### Finding the share of B replaced by Al that gives BSb (zinc blende) a chosen lattice parameter a

Here the lattice parameter a of BSb (zinc blende) should come out at 5.2993 Å, within 0.0500 Å. The unknown is the share of B replaced by Al. We search for it with MACE-MPA-0 runs in MACE. We can only run the calculations at 0, 25, 75 and 100 %.

The first run is at 75 %. It gives 6.0028 Å. That is too high. A second point is needed to see the trend. At 25 % the value is 5.5126 Å. A straight line through the last two runs reaches the target at about 3 %. The nearest setting available is 0 %. It gives 5.3013 Å. This is within the tolerance, so the search ends.

All of these runs are collected in the following table. They appear in the order they were carried out.

| share replaced (%) | a (Å) |
|---|---|
| 75 | 6.0028 |
| 25 | 5.5126 |
| 0 | 5.3013 |